### Finding the strain along [100] under uniaxial stress that gives Al8Ni5Cu2Ir (Cmmm) a chosen transverse strain

Using PET-OMat-S in UPET, we vary the strain along [100] under uniaxial stress for Al8Ni5Cu2Ir (Cmmm) until its transverse strain comes to 1.0 %, within 0.1 %. The set of possible settings is limited to -2.4, -1.2, +1.2 and +2.4 %.

The first run, at -1.2 %, gives 0.5 %. The value so far is too low. Since a crystal that is stretched in one direction usually shrinks across it, the next run uses -2.4 %, which gives 1.0 %. That is within the tolerance, which ends the search after two runs.